# Which strain along [100] under uniaxial stress gives HfTiSi4 (Amm2) the wanted uniaxial stress

Here is how I found the strain along [100] under uniaxial stress at which HfTiSi4 (Amm2) has a uniaxial stress of −2.0 GPa, to within 0.4 GPa. All runs were done with PBEsol in GPAW. I should add that I can only run the calculations at -1.5, -0.75, +0.75 and +1.5 % and at nothing in between.

The first setting was +1.5 %, with a result of 3.7 GPa.

Since the value was too high and more stretching needs more tensile stress, the sensible next step was −0.75 %. It gave −1.9 GPa. Since this lies within the tolerance, the search was complete after two runs.